## The in-plane stress of NiAu2O4 (I4_1/a) as a function of biaxial strain in the (001) plane

At which biaxial strain in the (001) plane does the in-plane stress of NiAu2O4 (I4_1/a) come to 1.26 GPa, within 0.30 GPa? We answer this with calculations using PBE in VASP. The settings available for the runs were -1, -0.5, +0.5 and +1 %, and no others.

We start at +1 %, which gives 2.46 GPa. The value so far is too high. Since more stretching needs more tensile stress, the next setting should lie on the side that corrects this, so we try +0.5 %, which gives 1.23 GPa.

With this result inside the tolerance, we can stop the search. Interpolation between the runs puts the point of exactly 1.26 GPa at about +0.512 %.